Calculations with PBE in CP2K were used to find the pressure that brought the lattice parameter a of Hf3Pt (P6_3/mmc) to 5.9342 Å, within 0.0050 Å. Only the settings 0, 2.5, 5 and 10 GPa were available for runs.

The first run, at 0 GPa, gave 5.9651 Å.

Since the value was too high and pressure usually shortens the lattice parameters, the setting was moved to 5 GPa. That run gave 5.9080 Å.

A linear estimate placed the target at about 2.7 GPa. The run was made at 2.5 GPa instead, as the nearest possible setting, and gave 5.9354 Å.

With 5.9354 Å at 2.5 GPa, the target was met. Search complete after three runs.